Finding the biaxial strain in the (0001) plane that gives SiC (R3m) its target density

This part of the work searches over biaxial strain in the (0001) plane for SiC (R3m) until its density matches 3.258 g/cm³ to within 0.009 g/cm³, using PET-OMat-S calculations in UPET. The available settings are -1.5, -0.75, 0, +0.75 and +1.5 %, and nothing in between can be run.

Starting from 0 %, we get 3.174 g/cm³.

Our current value is too low, and stretching a crystal usually lowers its density. That tells us which side to search, so the next setting was -1.5 %, giving 3.262 g/cm³.

That result falls inside the tolerance, which completes the search.